Screening of crystals that contain aluminium for a target effective hole mass

Which of 9 crystals that contain aluminium has an effective hole mass of 1.58 mₑ within 0.06 mₑ? Candidates are calculated one after the other with PBEsol in CP2K. The calculations were performed on structures previously relaxed with r2SCAN. Values of band gap for each candidate, from earlier calculations, are listed below.

```
candidate           band gap (eV)
LaTiAlPbO6 (F-43m)          2.505
Al2O3 (Pbcn)                5.534
SrTiAl2O6 (R32)             1.889
AlGa4InN6 (P3m1)            0.823
LuYAl2O6 (P-3m1)            3.455
AlGa3As3P (Amm2)            0.800
Y3Ta2Al3O14 (C2)            3.502
Lu2ScAlO6 (C2/m)            3.793
AlGa2In2P5 (Cm)             1.222
```

Earlier results for crystals that contain aluminium show that those with a larger band gap mostly have a larger effective hole mass. This guides the choice of candidates.

Starting with AlGa3As3P, the result is 0.14 mₑ.

Since the value is below the target, Y3Ta2Al3O14 is chosen next for its larger band gap of 3.502 eV. It yields 2.40 mₑ.

From a straight line through the two most recent results, the target lies at a band gap of about 2.522 eV. The next run is therefore LaTiAlPbO6 (band gap 2.505 eV), giving 0.89 mₑ.

The linear estimate is a band gap of about 2.961 eV. Among the candidates not yet calculated, LuYAl2O6 is closest with 3.455 eV. It gives 1.22 mₑ.

The four runs completed do not yield the wanted crystal. Taken together with the search rule, they bound its band gap between 3.455 eV and 3.502 eV. None of the candidates not yet computed has a band gap in that interval, so the search stops here. The closest result was LuYAl2O6's, at 1.22 mₑ.